**Finding the pressure that gives YCd3 (Fm-3m) a chosen maximum zone-centre phonon frequency without LO shift**

We want to find the pressure at which the maximum zone-centre phonon frequency without LO shift of YCd3 (Fm-3m) reaches 167.08 cm⁻¹, within 0.80 cm⁻¹. To answer this, we run PBEsol calculations in VASP 6.6.1. The settings open to us are limited to 0, 1, 2, 3 and 4 GPa, so only these can be considered.

We begin at 0 GPa, which gives 161.37 cm⁻¹. Since the first run sat at an extreme setting and gave too low a value, only one direction is left to search. The next run used 1 GPa. It gave 165.58 cm⁻¹.

That step helped, though not enough, so we continue to 2 GPa. The result there is 169.59 cm⁻¹. Between 1 GPa and 2 GPa there is no further setting to try, and the target of 167.08 cm⁻¹ sits between their results without either one being close enough. We therefore report 1 GPa, whose result of 165.58 cm⁻¹ is the closer one. If the value changed linearly between the two, the target would be reached at about 1.4 GPa.